What pressure brings the linear thermal expansion coefficient at 300 K of RbF (rock salt) to 25.46 ×10⁻⁶/K? We accept anything within 0.80 ×10⁻⁶/K and find it with PBEsol calculations in VASP. Keep in mind that runs are possible only at 0, 1, 2 and 3 GPa, and at no other setting.

At 0 GPa, our first calculation comes out at 33.82 ×10⁻⁶/K. Since the first run sat at one end of the range and its value was already too high, there is only one direction left to go. So we move to 1 GPa, which gives 27.83 ×10⁻⁶/K.

We moved in the right direction but fell short. The next run is further on, at 2 GPa, and gives 23.59 ×10⁻⁶/K. The settings 1 GPa and 2 GPa are next to each other, and the target of 25.46 ×10⁻⁶/K falls between their results. Neither is close enough. The better of the two is 2 GPa, giving 23.59 ×10⁻⁶/K. If we join the two results with a straight line, it reaches the target at about 1.6 GPa.